We search for the biaxial strain in the (0001) plane that sets the maximum zone-centre phonon frequency without LO shift of HfSeS (P3m1) to 309 cm⁻¹ within 1 cm⁻¹. Each run uses PBE+D3(BJ) in VASP. Calculations are available only at -1, 0, +1 and +2 %.

Our first run uses 0 % and returns 304 cm⁻¹. The result lies below the target. A second run at -1 % is needed to find the direction. It yields 310 cm⁻¹. With this result inside the tolerance, the search stops.